## Pressure required for a target lattice parameter a of Al2Au2C3 (R3m)

Target: a lattice parameter a of 3.3499 Å for Al2Au2C3 (R3m), within 0.0020 Å, set by pressure. Runs use LDA in SIESTA 5.4.2. Runs can be performed at 0, 1.5, 3 and 4.5 GPa and at no other setting.

First run: 0 GPa, with 3.3655 Å. With the value too high and given that pressure usually shortens the lattice parameters, the next run uses 3 GPa. It gives 3.3421 Å. The last two runs, joined by a straight line, reach the target at about 2.0 GPa. The run at 1.5 GPa, the nearest setting, yields 3.3542 Å. Between the neighbouring settings 1.5 GPa and 3 GPa, the results pass the target 3.3499 Å without either coming within the tolerance. Setting 1.5 GPa comes closest, with 3.3542 Å. By linear interpolation the target would be reached at about 2.0 GPa.